Screening crystals that contain tantalum for a target shear modulus

Among 14 crystals that contain tantalum, we searched for one with a shear modulus of 145.3 GPa, within 5.0 GPa, calculating one candidate at a time with the unnamed code at the r2SCAN level. From earlier calculations, the formation energy is available for all candidates. These values are listed below.

```
candidate     structure  formation energy (eV/atom)
Ta3Al2W3            R32                      -0.138
Hf6Ta2Si2GeC         C2                      -0.518
Zr2TiTaN4        P4/mmm                      -1.668
TaC               P-62m                      -0.231
Ta2WN3              P-6                      -0.888
TaAlNiCu           P4mm                      -0.274
TaNbC              P3m1                      -0.678
TaNb2C3           P-6m2                      -0.270
TaVW2            P4/mmm                      -0.033
Ta2RuW           P4/mmm                      -0.324
TiTaRu2          P4/mmm                      -0.611
TaNbW2             Cmm2                      -0.036
TaC           rock salt                      -0.738
ZrTaNb2N4         P-6m2                      -1.421
```

For crystals that contain tantalum, earlier results indicate that the shear modulus is mostly lower where the formation energy is higher. We use this to guide the choice.

We began with ZrTaNb2N4, whose shear modulus comes out as 195.8 GPa.

The value lies above the target, and the next candidate, Ta2WN3, has a higher formation energy of -0.888 eV/atom. It yields 146.6 GPa.

This crystal is therefore the one that was looked for, and the search ends after two runs.